Which of the crystals that contain iron had the wanted mean nearest-neighbour distance

We looked among 15 crystals that contain iron for one whose mean nearest-neighbour distance came to 2.1971 Å, within 0.0300 Å, calculating one candidate after another with LDA in VASP. Each candidate's mean atomic mass was already available and is listed below.

\begin{tabular}{lrr}
\hline
candidate & structure & mean atomic mass (u) \\
\hline
Fe3RuPb4 & R3 & 137.18 \\
Fe2As & P4/nmm & 62.20 \\
Cs2FeAsI & Ima2 & 104.70 \\
Fe2CO & R-3m & 34.92 \\
Fe2Ni2Pd3Rh & Pmmm & 81.41 \\
YFeAsO & P4/nmm & 58.92 \\
LuFeNiB2C & I-4m2 & 53.86 \\
Fe3Au5 & P2/m & 144.05 \\
FeNi4PdPt2 & Pmmm & 98.40 \\
MnFeNiPt & Pmmm & 91.14 \\
FeAs & zinc blende & 65.38 \\
YGa6Fe6 & Immm & 64.79 \\
VFe & CsCl type & 53.39 \\
Li4Fe4TeSe3S4 & P3m1 & 46.49 \\
NbGa4Fe2WGe4 & I-42m & 79.82 \\
\hline
\end{tabular}

Earlier results for crystals that contain iron showed that those with a higher mean atomic mass mostly had a larger mean nearest-neighbour distance, and this guided the choice.

The first candidate was Fe3RuPb4, with a mean nearest-neighbour distance of 2.6041 Å.

With the result too high, the next pick was MnFeNiPt, whose mean atomic mass was lower at 91.14 u. It gave 2.5383 Å.

The value was too high, pointing to a lower mean atomic mass. The next candidate, VFe with 53.39 u, gave 2.4326 Å.

That was too high, so the next candidate had a lower mean atomic mass: Fe2CO, with 34.92 u. It gave 1.9664 Å.

A linear estimate from the last two results pointed to a mean atomic mass of roughly 44.06 u. The closest candidate left was Li4Fe4TeSe3S4 (46.49 u), which gave 2.1973 Å.

This was the crystal in question, since its value lay within the tolerance of the target.